## Strain along [001] under uniaxial stress required for a target uniaxial stress in AlGa4InN6 (Cmmm)

Calculations with PBEsol, carried out in the unnamed plane-wave code, were used to determine the strain along [001] under uniaxial stress at which the uniaxial stress of AlGa4InN6 (Cmmm) equals -4.2 GPa within 0.4 GPa. Results exist for the settings -1.6, -0.8, +0.8 and +1.6 % only. Intermediate settings were not computed.

The run at +1.6 %, the first of the series, gives 3.6 GPa.

As more stretching needs more tensile stress, and the value obtained so far was too high, the search continued with +0.8 %. The result was 1.9 GPa.

A linear estimate from the last two results places the target near -2.07 %. The closest setting, -1.6 %, gives -4.2 GPa.

As the result falls within the tolerance, the search is complete.